Which of 14 crystals that contain oxygen has a band gap of 3.499 eV, within 0.100 eV? To answer this, the band gap is calculated with PBEsol in VASP 6.6.1 for one candidate after another. From earlier calculations, the formation energy is already known for each candidate. The values are as follows.

```
candidate	formation energy (eV/atom)
BaCaZrHfO6 (F-43m)	-3.38
AlNiO3 (R-3)	-1.90
Ba3SrSn2O8 (Cm)	-2.49
Lu4Y2O9 (R3)	-3.59
CdCu2SnO4 (P-31m)	-1.04
BaCuPbO4 (I4mm)	-1.32
CaTiO3 (I4/mcm)	-3.27
VAg2PbO4 (P-6m2)	-0.83
Cd4SiGeO8 (P3m1)	-1.60
BaYMnCuO5 (P4mm)	-2.32
Na4SiGeO6 (Cm)	-2.13
KLaAu4O8 (I-4)	-1.10
Mg2ZnCd2HgO6 (Cm)	-1.50
MgGa4CdO8 (F-43m)	-1.98
```

In earlier results for crystals that contain oxygen, the formation energy and the band gap mostly move in opposite directions, so that a higher formation energy tends to mean a smaller band gap. The candidates are picked with this in mind.

The search begins with AlNiO3. Its band gap is 0.000 eV.

That is too low. A candidate with a lower formation energy is needed, so BaCaZrHfO6 (-3.38 eV/atom) comes next and gives 3.385 eV.

A straight line through the last two results puts the target at a formation energy of about -3.43 eV/atom. Of the candidates left, Lu4Y2O9 comes nearest, at -3.59 eV/atom, and it gives 4.052 eV.

The search stops here. Based on the results collected and the rule used for the search, the crystal we are looking for should have a formation energy between -3.59 eV/atom and -3.38 eV/atom, but no candidate that has not yet been tried lies in that interval. The nearest value found was 3.385 eV, for BaCaZrHfO6.